This entry determines, by PET-OMAD-S calculations in UPET, the biaxial strain in the (110) plane at which Al2Au (I4/mcm) attains a density of 8.066 g/cm³ within 0.004 g/cm³. The available settings are limited to 0, +0.75, +1.5 and +2.25 %. No other settings can be run.

Beginning with 0 %, I get 8.104 g/cm³. Because stretching a crystal usually lowers its density, a value that is too high tells me which side to search. I choose +0.75 % and obtain 8.066 g/cm³. The result falls inside the tolerance, and I stop the search at this point.